There are 13 crystals with the cubic perovskite structure. We need one with a maximum zone-centre phonon frequency without LO shift of 660.2 cm⁻¹ within 10.0 cm⁻¹. Each candidate is run separately with PBEsol in VASP.

The candidates and their volume per atom, as found in earlier calculations, are as follows.

```
candidate	volume per atom (Å³)
LaNbO3	12.993
KSnH3	15.845
SrZrO3	14.126
LaAlO3	10.726
TlGeI3	37.556
SrTaO3	13.021
MgTaO3	12.485
CaTaO3	12.676
LaTiO3	11.928
AlBiO3	10.580
LiWO3	11.558
BaZrS3	24.661
BaTaO3	13.514
```

The choice follows a trend seen in earlier results. For crystals with the cubic perovskite structure, those with a larger volume per atom mostly have a lower maximum zone-centre phonon frequency without LO shift. BaTaO3 is calculated first and gives 563.0 cm⁻¹. Below target. Next candidate: AlBiO3, whose volume per atom is smaller at 10.580 Å³. Result: 704.7 cm⁻¹. The last two results, on a straight line, point to a volume per atom of about 11.501 Å³. LiWO3 (11.558 Å³) is nearest and gives 712.8 cm⁻¹. The result for LiWO3 moved away from the target, against the rule of thumb. The volume per atom does not decide alone. The search continues. Since the result is above the target, I picked SrTaO3, whose volume per atom is larger, at 13.021 Å³. It came out at 645.6 cm⁻¹. Too low. We choose MgTaO3, with a smaller volume per atom of 12.485 Å³. It gives 654.1 cm⁻¹. That matches the target of 660.2 cm⁻¹. This is the crystal sought.